The search covers 12 crystals of the WC type, looking for a density of 8.199 g/cm³ within 0.500 g/cm³. I calculated the density for one candidate at a time, with PBEsol in VASP. The mean atomic mass of every candidate was known beforehand. Here it is:

```
candidate  mean atomic mass (u)
SrO                        51.8
ScNb                       68.9
NbP                        61.9
PtMo                      145.5
RuOs                      145.6
TiS                        40.0
PbSe                      143.1
BiP                       120.0
AgPt                      151.5
PbS                       119.6
AgAu                      152.4
TiAl                       37.4
```

A helpful pattern from earlier work on crystals of the WC type is that those with a higher mean atomic mass mostly have a higher density. We can use that to decide which candidate to try.

For the first run I took PbS, and the result is 7.691 g/cm³.

Since the value falls short, the next candidate is BiP, whose mean atomic mass of 120.0 u is higher. The result is 8.226 g/cm³.

That is close enough to 8.199 g/cm³, so the search stops with this crystal.